This problem asks for the share of Si replaced by Al that brings the lattice parameter b of Ti3PtSi4 (Pm) to 3.765 Å, within 0.002 Å. Each run is a PBEsol calculation in VASP. Runs are possible at 0, 6.25, 12.5 and 25 %, and at no intermediate or other setting.

At 12.5 %, the first calculation yields 3.745 Å.

This value is too low. Since a single run does not show in which direction to move, a second run is made at 25 %. It gives 3.765 Å.

This result is acceptable within the tolerance, which ends the search.